The strain along [001] under uniaxial stress at which Co3Ni2Si10 (C2/m) reaches a given volume per atom

The question here is what strain along [001] under uniaxial stress brings the volume per atom of Co3Ni2Si10 (C2/m) to 12.720 Å³, within 0.010 Å³. Runs with PBEsol in VASP 6.6.1 are used to find it. The settings covered by the runs are -2, -1, 0, +1 and +2 %. No other settings can be checked with this data.

Starting at +1 %, the calculation gives 12.681 Å³. The current value is too low, and stretching a crystal usually gives it more volume. The search therefore moves to +2 %, which gives 12.742 Å³. No setting meets the tolerance. The target of 12.720 Å³ lies between the results for +1 % and +2 %, which are neighbouring settings, but neither result is close enough. The closest is +2 %, with 12.742 Å³. A straight line between the two results reaches 12.720 Å³ at about +1.6 %.